## Finding the biaxial strain in the (10-10) plane that gives AlInS3 (P6_3/mmc) a chosen mean nearest-neighbour distance

Our task is to find the biaxial strain in the (10-10) plane at which AlInS3 (P6_3/mmc) has a mean nearest-neighbour distance of 2.422 Å, within 0.002 Å. Calculations with PBEsol, run in Quantum ESPRESSO 7.5, will answer it. We can carry out runs at -2, -1, 0, +1 and +2 % and at no other settings.

At +2 %, the starting point, the result is 2.427 Å.

So far the value is too high. Physics gives a clear hint here: stretching a crystal usually moves its atoms apart. Following that hint, we move to 0 % and obtain 2.415 Å.

By a straight-line estimate from the two latest runs, we need about +1.2 %. The closest setting is +1 %, which gives 2.421 Å.

This meets the tolerance, and no further runs are needed.